So for FeNiPt2 (Pmmm), we're looking for the strain along [001] under uniaxial stress where the density comes out at 15.29 g/cm³, within 0.01 g/cm³. The runs are MACE-MPA-0, done in MACE 0.3.16. We can't pick any setting we like. We can run at -2.4, -1.2, 0, +1.2 and +2.4 %, and only there.

Start with 0 %. It comes out at 15.25 g/cm³.

Our value is too low. Because stretching a crystal usually lowers its density, the next step is −2.4 %. It gives 15.35 g/cm³.

Draw a straight line through the last two runs. It hits the target at about −1.0 %. The nearest setting we can use is −1.2 %. There we get 15.29 g/cm³.

That is close enough to 15.29 g/cm³. The search is done after three runs.

To sum up, here are all the runs in the order we made them.

| strain (%) | density (g/cm³) |
|---|---|
| 0 | 15.25 |
| −2.4 | 15.35 |
| −1.2 | 15.29 |